Finding the biaxial strain in the (001) plane that gives BeInN (Cmce) a chosen in-plane stress

For BeInN (Cmce), we look for the biaxial strain in the (001) plane at which the in-plane stress comes to 1.3 GPa, within 0.1 GPa. Each run is a calculation with r2SCAN in the unnamed code. Calculations are available only at the following settings: -1, -0.5, +0.5 and +1 %.

A first run at +0.5 % yields 0.7 GPa. The value so far is too low. Since more stretching needs more tensile stress, the next setting should lie on the side this indicates, so we try +1 %. It gives 1.3 GPa. The result lies within the tolerance, so no further runs are needed.